## Finding the right minimum direct gap among crystals of space group R3m

Our candidates are 8 crystals of space group R3m. The goal is a minimum direct gap of 1.15 eV, within 0.20 eV. Each calculation uses HSE06@PBE in GPAW and covers one crystal. The crystal structures were relaxed beforehand with a different method, PBEsol.

Here is the mean atomic mass of each candidate. These values are already known.

| candidate | mean atomic mass (u) |
|---|---|
| AgAuCl2 | 93.94 |
| RbO3F | 30.49 |
| RbClO3 | 33.78 |
| AlBBiAs | 80.42 |
| Tl3AsS3 | 112.03 |
| Zn2TeSe | 84.33 |
| ZnPbS2 | 84.17 |
| Ge2SiN4 | 32.77 |

Among crystals of space group R3m, a higher mean atomic mass mostly goes with a smaller minimum direct gap, according to earlier results. That helps us pick the next candidate. First candidate: RbClO3. Its minimum direct gap is 6.78 eV. We are above the target. So we look for a higher mean atomic mass. AgAuCl2, at 93.94 u, gives 1.12 eV. Target met: AgAuCl2 comes out at 1.12 eV. In total we made two runs.